There are 9 crystals of space group R3m that contain selenium to choose from. We look for one with a volume per atom of 25.873 Å³, within 0.200 Å³. The volume per atom is calculated with PET-OMat-S+D3(BJ) in UPET, one candidate at a time. The mean atomic mass is already known for each candidate. The table lists it.

| candidate | mean atomic mass (u) |
|---|---|
| GaInSeS | 74 |
| MgZnHg6Te6SeS | 136 |
| Zn5TeSe2S2 | 68 |
| InSb3Te3Se3 | 110 |
| InBiSe3 | 112 |
| ScInTeSe2 | 89 |
| Cd7Se2S5 | 79 |
| SbAsTeSe2 | 96 |
| BiSb3Te4Se2 | 124 |

Earlier results for crystals of space group R3m that contain selenium show a trend. Those with a higher mean atomic mass mostly have a larger volume per atom. We use this to choose the next candidate.

We begin with BiSb3Te4Se2, which gives 30.462 Å³. The result is above the target. The next candidate should have a lower mean atomic mass. We take ScInTeSe2, whose mean atomic mass is 89 u. It gives 25.868 Å³. The tolerance is met. We have found the crystal we were looking for.